The pressure that brings CuIrAs2I2 (P2_1/c) to a chosen lattice parameter a

Which pressure puts the lattice parameter a of CuIrAs2I2 (P2_1/c) at 6.20 Å, allowing 0.01 Å either way? Runs with PBE+D3(BJ) in VASP provide the answer. The calculations could be run only at 0, 2, 4 and 8 GPa.

The search begins at 0 GPa, which gives 6.38 Å. So far the value is too high. Physics tells us that pressure usually shortens the lattice parameters. That points the search toward 2 GPa. The run there gives 6.28 Å.

A linear estimate from the last two runs puts the target near 3.6 GPa. We run at 4 GPa, the nearest setting. The result is 6.20 Å. This result is close enough to the target of 6.20 Å. The search is over after three runs.

Here are all the runs, in the order they were carried out.

| pressure (GPa) | a (Å) |
|---|---|
| 0 | 6.38 |
| 2 | 6.28 |
| 4 | 6.20 |